This entry searches 15 crystals of three elements for a minimum optical phonon frequency of 105 cm⁻¹ within 7 cm⁻¹. Each candidate is calculated in turn with LDA in GPAW. Known volume per atom of the candidates, from earlier calculations:

| candidate | structure | volume per atom (Å³) |
|---|---|---|
| GaInSb2 | P3m1 | 30.331 |
| HfPdSi | half-Heusler | 17.663 |
| Al2NiCu | Heusler | 11.875 |
| CaLiAs | P-6m2 | 20.191 |
| SrZrN2 | R-3m | 13.881 |
| LiAl2Pd | Heusler | 13.486 |
| TaGaPt2 | Heusler | 15.437 |
| Si6SnPb | P-42m | 23.154 |
| Ti2MnCr | Heusler | 12.625 |
| HfRhAs | half-Heusler | 17.776 |
| ZrNbC2 | P4/mmm | 11.523 |
| MgPbSe2 | R3m | 30.424 |
| TiRhSb | half-Heusler | 18.200 |
| TaSi3Ge4 | P-43m | 22.041 |
| LiAl2Ir | Heusler | 13.177 |

The candidates are crystals of three elements. Earlier results for crystals of three elements indicate that a larger volume per atom mostly comes with a lower minimum optical phonon frequency, and this guides which candidate is tried.

The search begins with LiAl2Pd, whose minimum optical phonon frequency comes out at 201 cm⁻¹. Above target, so a larger volume per atom is needed. CaLiAs, at 20.191 Å³, gives 107 cm⁻¹. With this result the crystal meets the target of 105 cm⁻¹, after two runs in all.